Let me now determine at which thickness of a film with (11-20) faces the mean nearest-neighbour distance of SrCaO2 (P-6m2) equals 2.2683 Å to within 0.0020 Å. I calculate it with MACE-MPA-0, running MACE. My calculations are limited to the following settings: 3.4, 5.1, 6.8 and 8.5 Å.

At 3.4 Å I obtain 2.2620 Å.

My first run used a setting at one end of the range, and the value came out too low. That leaves settings on one side only, so I try 5.1 Å next, which gives 2.2673 Å. That is within the tolerance, so I stop here.